Target: a transverse strain of 1.13 % for ZrRuSi (Pnma), to within 0.10 %. Variable: strain along [001] under uniaxial stress. Calculations: SevenNet-0, SevenNet 0.13.0. Calculations are available only at -2.4, -1.2, +1.2 and +2.4 %.

An initial calculation at +1.2 % gives -0.55 %. It is known that a crystal that is stretched in one direction usually shrinks across it. As the value so far is too low, the search continued with -1.2 %. The result was 0.56 %. The straight line through the previous two results meets the target at roughly -2.4 %, so the next run is at -2.4 %, the closest setting available. It gives 1.15 %. This satisfies the tolerance for the target value 1.13 %, and the search ends after three runs.

Complete list of runs, in order of execution:

| strain (%) | transverse strain (%) |
|---|---|
| 1.2 | -0.55 |
| -1.2 | 0.56 |
| -2.4 | 1.15 |